The question is which biaxial strain in the (100) plane brings the band gap of Zn3CdSe4 (Pmm2) to 1.49 eV, within 0.02 eV. It is answered with HSE06@PBE in GPAW. Before these calculations, all structures had been relaxed with PBE. Values are available at 0, +1.2, +2.4 and +3.6 %. Other settings have no entries.

At 0 %, the first run gives 1.77 eV. The first run used a setting at one end of the range. Its result was too high. Only settings on one side are left. The next run uses +2.4 % and gives 1.49 eV. This matches the target of 1.49 eV within the tolerance. The search stops after two runs.